## Setting the in-plane stress of WS2 (P6_3/mmc) by biaxial strain in the (0001) plane

Target: an in-plane stress of 2.8 GPa for WS2 (P6_3/mmc), within 0.6 GPa. Setting: biaxial strain in the (0001) plane. Method: LDA in Quantum ESPRESSO 7.5. The available settings are limited to -2, -1, +1 and +2 %.

First up is +2 %, giving 5.9 GPa. So far the result is too high, and more stretching needs more tensile stress. That points to +1 %, and the run there gives 3.0 GPa. This is close enough to 2.8 GPa, and the search ends.